Worked example: tuning the minimum optical phonon frequency of HfCo2Si2 (I4/mmm) through the pressure

For HfCo2Si2 (I4/mmm), we look for the pressure at which the minimum optical phonon frequency comes to 149.4 cm⁻¹, allowing a deviation of 0.5 cm⁻¹. Each run uses PBEsol in VASP 6.6.1. Calculations are available only at the following settings: 0, 2, 4 and 6 GPa.

The first run, at 0 GPa, gives 142.8 cm⁻¹.

Since the opening run sat at an end of the available settings and fell short of the target, the search can move in one direction only. The next candidate is 4 GPa, which yields 149.4 cm⁻¹. We have reached the target of 149.4 cm⁻¹ within the tolerance, so we stop.